Here we have 8 films that contain oxygen, and we want the one whose ionisation energy is 4.81 eV, give or take 0.08 eV. The ionisation energy of each candidate gets calculated with WC in SIESTA, one after the other. For the structures, we used ones already relaxed with PBE, a separate method from the one used here.

Earlier calculations have the band gap for all the candidates, listed below.

\begin{tabular}{lrrr}
\hline
candidate & crystal structure & film & band gap (eV) \\
\hline
HfTiO4(010) & P2\_1/m & 3.6 Å & 3.7 \\
HgSnCO(11-20) & R3m & 10.9 Å & 0.4 \\
LaClO(100) & P4/nmm & 4.1 Å & 4.7 \\
ZrGeO4(010) & P2\_1/m & 7.4 Å & 3.2 \\
Na2TaNbO6(11-20) & R-3 & 5.5 Å & 3.4 \\
AlInCu2O4(010) & C2/m & 7.7 Å & 0.3 \\
NaNbO3(10-11) & R-3 & 17.9 Å & 3.8 \\
GaInO3(0001) & R-3 & 4.8 Å & 1.3 \\
\hline
\end{tabular}

Here is what guides the choice: among films that contain oxygen, a larger band gap mostly goes with a higher ionisation energy, going by earlier results.

We start with HfTiO4(010), whose ionisation energy comes out as 7.79 eV.

That is too high, so a crystal with a smaller band gap comes next: AlInCu2O4(010), with a band gap of 0.3 eV. It gives 4.79 eV.

So the search is over, since this crystal is the one being looked for.